# Which of the crystals of four elements has the band gap I want?

I look for a band gap of 5.9 eV, within 0.2 eV, among 15 crystals of four elements. The calculations are done with HSE06@PBE in GPAW 26.7.0, one crystal at a time. The geometries used here come from an earlier relaxation with PBEsol, which is a different method. What I have to start with is the mean atomic mass of each candidate, listed below.

| candidate | structure | mean atomic mass (u) |
|---|---|---|
| SrCaSn2O6 | Amm2 | 46.1 |
| MgCd5TeSe5 | Cm | 92.4 |
| Sr2InPO6 | Fm-3m | 41.7 |
| HfSiGeN4 | Cc | 47.9 |
| Si3GeN4O2 | P1 | 24.5 |
| Sr2Ca2Sb2O | Imm2 | 73.6 |
| KLiNb2Se4 | P-3m1 | 68.5 |
| BaSrZr2O6 | Imm2 | 50.3 |
| Al2Ga3InAs6 | P31m | 69.0 |
| Na3LiNb4N8 | R-3m | 35.0 |
| Ba4NaBi3O | I4/mcm | 135.0 |
| RbLiTa2O6 | P4/mmm | 55.0 |
| Ba3Ta2PbO9 | P-3m1 | 75.0 |
| NaCNO | R3m | 16.3 |
| Al9GaIn2N12 | P31m | 29.6 |

Earlier results for crystals of four elements show that those with a higher mean atomic mass mostly have a smaller band gap. I use this to guide my choice.

I start with BaSrZr2O6, whose band gap comes out at 5.4 eV. That is too low, so I turn to a crystal with a lower mean atomic mass: Sr2InPO6, at 41.7 u. It gives 3.3 eV. With Sr2InPO6 the value went the wrong way, contrary to the rule of thumb. Clearly the mean atomic mass does not decide everything, and the search continues. Since the value lies below the target, I choose a crystal with a lower mean atomic mass. This is NaCNO (16.3 u), which gives 5.9 eV. This is close enough to the target of 5.9 eV, so I stop here with this crystal after three runs.